Target: a density of states near the Fermi level of 0.529 states/eV per atom ± 0.009 states/eV per atom for MgCu2SnS4 (P-3m1). Setting varied: pressure. Method: PBE, run in GPAW. Runs are possible only at the following settings: 0, 2, 4 and 6 GPa.

Starting at 0 GPa, the result is 0.673 states/eV per atom. With the first run at the edge of the range already too high, the remaining candidates all lie on one side. The next is 2 GPa, with 0.592 states/eV per atom.

The last two runs give a linear estimate of about 3.6 GPa. At 4 GPa, the nearest available setting, the result is 0.533 states/eV per atom. This matches the target of 0.529 states/eV per atom within the tolerance, so the search ends after three runs.